# Which biaxial strain in the (0001) plane gives HgTe (P3_221) the wanted band gap

The task is to find the biaxial strain in the (0001) plane at which HgTe (P3_221) has a band gap of 0.854 eV, to within 0.020 eV. The calculations use r2SCAN in the unnamed code. The calculations can be set up for the following settings and no others: -2, -1, 0, +1 and +2 %.

At 0 %, the first calculation yields 1.024 eV. The result exceeds the target. A second run at -1 % is needed to see the trend, and it yields 0.947 eV. The linear estimate from the last two runs is about -2.2 %. We use the closest setting, -2 %, and get 0.853 eV. This falls within the tolerance. The search is complete after three runs.